Ti4Si3Ge (P2/m): matching a target volume per atom by varying the biaxial strain in the (100) plane

The task was to set the biaxial strain in the (100) plane so that Ti4Si3Ge (P2/m) had a volume per atom of 14.7 Å³, within 0.1 Å³. Calculations with r2SCAN in VASP 6.6.1 answered it. Runs were possible only at -1, 0, +1 and +2 %.

The search began at 0 %, which gave 14.9 Å³.

So far the result was too high. It is known that stretching a crystal usually gives it more volume. That pointed to -1 % as the next setting. The run gave 14.7 Å³. This was within the tolerance. The search stopped.